This search determines the thickness of a film with (111) faces that brings the band gap of CdF2 (fluorite) to 2.984 eV, within 0.007 eV. Calculations use PBEsol and are performed in GPAW. Atomic positions and cell parameters were taken from a preceding PBE relaxation. Runs are available only at the following settings: 9.5, 12.7, 15.8 and 19 Å.

The first run is made at 19 Å and gives 2.846 eV.

Run 1 was made at an extreme setting, and its result was too low. The search therefore continues on one side only, with 15.8 Å. Result: 2.875 eV.

The target has not yet been reached in the direction of the last step, so the setting is moved further, to 9.5 Å. Result: 2.981 eV.

This meets the target within the tolerance, which concludes the search.